We look for the thickness of a film with (11-20) faces at which NbVCN (P3m1) has a mean nearest-neighbour distance of 1.9977 Å. A result within 0.0002 Å of this counts as a match. All runs use PBE in Quantum ESPRESSO. Before we look for an answer, keep in mind that calculations can only be run at a fixed set of settings, namely 4.4, 5.8, 7.3 and 8.7 Å.

As a starting point we choose 4.4 Å, and the calculation gives 1.9970 Å.

A value that is too low at an extreme setting narrows the search a good deal: only the settings on one side are left. Following this, we move on to 5.8 Å. The calculation gives 1.9976 Å.

Because this is within the tolerance, the search is finished after two runs.